This search looks for the biaxial strain in the (10-10) plane at which the density of WSiC2 (P3m1) equals 8.315 g/cm³, with a tolerance of 0.030 g/cm³. The calculations are done with PET-MAD-S 1.6 in UPET. Calculations are available only at -2.4, -1.2, 0, +1.2 and +2.4 %.

Starting at 0 %, the calculation returns 8.577 g/cm³.

It is established that stretching a crystal usually lowers its density. With the value so far too high, the search continues at +1.2 %. The result is 8.452 g/cm³.

By a linear estimate from the two most recent runs, the target lies at about +2.5 %. At +2.4 %, the nearest available setting, the result is 8.319 g/cm³.

With the target at 8.315 g/cm³, the result falls within the tolerance. The search therefore stops.